# Mn2Ni5Pt (Cmmm): finding the strain along [100] under uniaxial stress that gives the wanted volume per atom

Our target is a volume per atom of 11.528 Å³ for Mn2Ni5Pt (Cmmm), within 0.005 Å³. We vary the strain along [100] under uniaxial stress and calculate each setting with PBEsol in VASP. At present the workflow accepts just the settings -1, 0, +1 and +2 %.

The first result is 11.459 Å³, at 0 %.

The last run leaves the value too low. It is known that stretching a crystal usually gives it more volume. Accordingly, the next run takes +2 %, giving 11.525 Å³.

This falls within the tolerance, which completes the search in two runs.